Among 12 tantalum-doped crystals, one is sought whose maximum gap near the Fermi level equals 3.23 eV within 0.10 eV. The candidates are calculated one after the other with PBE in VASP 6.6.1.

The change in volume per atom of each candidate is known from earlier calculations and is listed below.

| candidate | crystal structure | defect | change in volume (%) |
|---|---|---|---|
| NbAlFe2 | Heusler | Ta-doped, cell of 32 atoms | -0.007 |
| HfO2 | P4_2/nmc | Ta-doped, cell of 24 atoms | -0.411 |
| K2NbBiO6 | Fm-3m | Ta-doped, cell of 40 atoms | -0.012 |
| NbVO5 | Cm | Ta-doped, cell of 28 atoms | -0.465 |
| NaLiNb2O6 | R3 | Ta-doped, cell of 40 atoms | -0.177 |
| Ba2SrTi3O9 | Cm | Ta-doped, cell of 30 atoms | -0.221 |
| Li2TiWO6 | R3 | Ta-doped, cell of 40 atoms | 0.790 |
| HfWO5 | Pmma | Ta-doped, cell of 28 atoms | 1.528 |
| Zr2SiGeO8 | I-4 | Ta-doped, cell of 24 atoms | -1.304 |
| Ba3SrNb2O9 | P-3m1 | Ta-doped, cell of 30 atoms | -0.124 |
| Ba2MgWO6 | Fm-3m | Ta-doped, cell of 40 atoms | 0.842 |
| ZrSiO4 | I4_1/a | Ta-doped, cell of 24 atoms | -1.276 |

The choice is guided by earlier results for tantalum-doped crystals: where the change in volume per atom is larger, the maximum gap near the Fermi level mostly takes a smaller value.

The first crystal calculated is Ta-doped Li2TiWO6, with a result of 2.91 eV. The value is too low. Taking Ta-doped NbAlFe2 next, whose change in volume per atom is -0.007 % and thus smaller, gives 0.27 eV. The rule of thumb fails for Ta-doped NbAlFe2, whose result moved away from the target. The change in volume per atom is thus not decisive on its own, and further candidates are calculated. Since the value is too low, a candidate with a smaller change in volume per atom is chosen, namely Ta-doped Zr2SiGeO8 (-1.304 %). The calculation gives 3.23 eV. This crystal is therefore the one sought, and the search ends.